### Finding a target effective electron mass among crystals of four elements

The question is which of 13 crystals of four elements has an effective electron mass of 0.75 mₑ, within 0.03 mₑ. The effective electron mass is calculated for one candidate at a time with PBE in GPAW 26.7.0.

Values of minimum direct gap, known for each candidate from previous calculations, are summarised in the following table.

```
candidate   structure  minimum direct gap (eV)
LuScB2O6          R-3                     4.39
Li4CuAgP2         R3m                     0.63
YSc2InN4        I-4m2                     0.82
Ca2LaTaO6        I4/m                     3.60
Mg2SiGeO6          Cm                     3.22
CaMg2BiAs        P3m1                     0.50
TaPbSbO6        F-43m                     2.67
Sc2AlGaO6          R3                     4.46
SrMoGeO6         P312                     1.96
GaInAg2S4         I-4                     0.61
Zn2Cd2SeS3         Pm                     0.89
NaCaIn3P4       P-43m                     0.52
Li2NbAsO6         R-3                     2.66
```

The candidates were chosen with the help of a trend seen in earlier results for crystals of four elements: where the minimum direct gap is larger, the effective electron mass is mostly larger as well.

The first candidate is GaInAg2S4, for which 0.11 mₑ is obtained.

The value lies below the target, and a candidate with a larger minimum direct gap is taken: Li2NbAsO6 (2.66 eV), which gives 0.74 mₑ.

The target of 0.75 mₑ is met within the tolerance, so this crystal is the one that was looked for.